Task: find the strain along [0001] under uniaxial stress at which the volume per atom of Li2TaNbO6 (R-3) reaches 10.99 Å³, within 0.01 Å³. Calculations with PBE in VASP 6.6.1. Runs are available only at 0, +1.5, +3 and +4.5 %.

First run at +4.5 % gives 11.04 Å³.

Because stretching a crystal usually gives it more volume, a value that is too high calls for a step toward +1.5 %. Run at +1.5 %: 10.92 Å³.

A line through the last two results gives about +3.3 %. Nearest setting is +3 %, result 10.98 Å³.

The result is close enough to 10.99 Å³. Search ends.